Formation energy of crystals that contain scandium and selection of a candidate

This search concerns 14 crystals that contain scandium, of which one with a formation energy within 0.1000 eV/atom of -1.7330 eV/atom is to be found. Each candidate is evaluated separately in VASP 6.6.1 with PBEsol. The following values of volume per atom were taken from earlier calculations on the candidates.

| candidate | volume per atom (Å³) |
|---|---|
| La2YSc3O9 (P3m1) | 12.9 |
| YSc4Al2N7 (Cm) | 10.9 |
| ScNbO4 (I4_1/a) | 10.8 |
| ScInS2 (R-3m) | 21.6 |
| ScGa2InO6 (P1) | 12.0 |
| ScSn2BiO6 (P4/mmm) | 14.0 |
| ScAlN2 (P-3m1) | 9.8 |
| YSc2Ga3N6 (C2) | 10.9 |
| Na4ScNbN4 (P2/m) | 16.0 |
| Y2ScN3 (Immm) | 13.3 |
| ScGa2In3P6 (Cm) | 23.6 |
| LaSc3InN5 (Imm2) | 12.9 |
| La2YScBe4O10 (P1) | 10.7 |
| Sc4AlInN6 (C2/m) | 11.0 |

For crystals that contain scandium, earlier results indicate that the formation energy is mostly higher where the volume per atom is larger. The candidates are chosen on this basis.

The search begins with Sc4AlInN6, giving -1.5226 eV/atom.

Since the value was above the target, ScAlN2 was tried next, with a smaller volume per atom of 9.8 Å³. The result was -1.6659 eV/atom.

With this result inside the tolerance, the search among the crystals was concluded after two runs.